We want to find the biaxial strain in the plane normal to [001] at which SnS (GeS type) has a volume per atom of 23.51 Å³, give or take 0.04 Å³. To get there we run PBE+D3(BJ) calculations in the unnamed plane-wave code. The settings we can run are -3.92, -2.2, -0.58, 0 and +2.2 %, and those are the only ones available to us.

The first run is at -3.92 %, and it gives 23.38 Å³.

The result is too low. It helps to recall that stretching a crystal usually gives it more volume. Following that, we try -2.2 %, which gives 23.49 Å³. So -2.2 % does it, with 23.49 Å³. We got there in two runs.